## Selection of a crystal by band gap from crystals of three elements

Which of 12 crystals of three elements has a band gap of 4.2 eV, within 0.1 eV, is determined with AM05 in SIESTA 5.4.2, the band gap being calculated for one candidate at a time. Prior to these calculations, the structures had been relaxed with HSE06. The mean atomic mass of each candidate is already known and is listed below.

```
candidate  structure  mean atomic mass (u)
LuBiO4        I4_1/a                 74.66
ZrSnO4          Pmmm                 45.66
Li2MoO4       spinel                 24.83
CuScO2          R-3m                 35.12
ZrSnO4          Pmm2                 45.66
Na2CO3      P6_3/mcm                 17.66
BaReF6          R-3m                 54.69
YVO4          I4_1/a                 33.97
Ca2PN3          Cmce                 25.53
Mg2PN3        Cmc2_1                 20.27
GaCuO2          R-3m                 41.32
Si6Ge5C         P31m                 45.31
```

It is known from earlier results for crystals of three elements that the band gap is mostly smaller when the mean atomic mass is higher. The search is directed accordingly.

1. A band gap of 0.9 eV is obtained for the first candidate, GaCuO2.
2. This is too low, so a crystal with a lower mean atomic mass is taken next: Na2CO3, with 17.66 u. It gives 4.2 eV.

The target is met by this crystal, so no further candidates are examined.